On the pressure required for a given lattice parameter a of Rb2O (antifluorite)

At what pressure does the lattice parameter a of Rb2O (antifluorite) reach 6.65 Å, to within 0.01 Å? This question is addressed here by calculations with PBEsol in Quantum ESPRESSO. The set of settings at which calculations were possible is limited to 0, 0.5, 1, 1.5 and 2 GPa.

A first run is made at 0 GPa, giving 6.69 Å. The search has so far produced a value that is too high. As pressure usually shortens the lattice parameters, the next run is made at 0.5 GPa, which returns 6.65 Å. The result is therefore within the tolerance, and the search concludes.